Among 12 films that contain oxygen, we look for an electron affinity of 4.31 eV, within 0.20 eV, and run MS2 in VASP on one candidate at a time. Before these calculations, we relax the crystal structures with r2SCAN. The following table collects the band gap of the candidates, taken from earlier calculations.

| candidate | crystal structure | film | band gap (eV) |
|---|---|---|---|
| TaVO5(001) | P2_1/m | 12.4 Å | 0.7 |
| KBrO3(11-20) | R3m | 11.9 Å | 4.4 |
| MgO(110) | zinc blende | 6.5 Å | 3.1 |
| Ta2O5(001) | C2/c | 8.0 Å | 3.2 |
| GeSnO4(001) | I4_1/a | 10.7 Å | 1.7 |
| ZrGeO4(001) | I4_1/a | 5.3 Å | 4.0 |
| NbBiO4(110) | Cmc2_1 | 7.6 Å | 2.6 |
| HfSnO4(100) | Cmmm | 16.9 Å | 1.7 |
| PbO2(100) | rutile | 12.5 Å | 0.3 |
| NaNO2(010) | Imm2 | 5.4 Å | 3.0 |
| Zn2SnO4(010) | Pbam | 14.6 Å | 1.5 |
| SiO2(100) | P4_12_12 | 10.1 Å | 2.8 |

Earlier results for films that contain oxygen show that those with a larger band gap mostly have a smaller electron affinity. This guides the choice of candidates.

The search starts with SiO2(100) and yields 4.10 eV. Too low. The next candidate, NbBiO4(110), has a smaller band gap (2.6 eV) and yields 4.22 eV. The search therefore ends with this crystal after two runs.